### Finding the pressure that gives H3SeC4 (P2_1/c) a chosen minimum direct gap

The pressure is varied for H3SeC4 (P2_1/c). The aim is a minimum direct gap of 2.187 eV, with a tolerance of 0.010 eV. GPAW 26.7.0 computes each run with PBEsol+D3(BJ). The crystal structures were relaxed beforehand with r2SCAN+D3(BJ). The search is limited to the settings 0, 1.5, 3 and 6 GPa.

The first run is at 0 GPa. It gives 2.478 eV. An extreme setting was tried first. The value there is too high. Only one direction is left open. Setting 1.5 GPa is run next. It yields 2.416 eV. Draw a straight line through the last two points. It meets the target near 7.0 GPa. At 6 GPa, the closest setting, we get 2.190 eV. This matches the target of 2.187 eV within the tolerance. The search ends after three runs.